This section looks for the strain along [001] under uniaxial stress that brings the Fermi velocity of ZrH2 (I4/mmm) to 4.8 ×10⁵ m/s within 0.1 ×10⁵ m/s. Each run is a PBEsol calculation in the unnamed code. You can pick from -3.6, -2.4, -1.2 and 0 %, and no other settings are possible for the runs.

The first setting is 0 %, which gives 4.5 ×10⁵ m/s. The first run, at the outermost setting, gave a value that is too low. With that, the search can only move in one direction. Next comes −2.4 %, with a result of 5.0 ×10⁵ m/s. Fitting a straight line to the last two points gives about −1.4 %. The closest setting we can use is −1.2 %, with a result of 4.8 ×10⁵ m/s. This is within the tolerance of the target, so the search stops here.

Below is the full list of runs, kept in the order in which they were made.

| strain (%) | mean Fermi velocity (×10⁵ m/s) |
|---|---|
| 0 | 4.5 |
| −2.4 | 5.0 |
| −1.2 | 4.8 |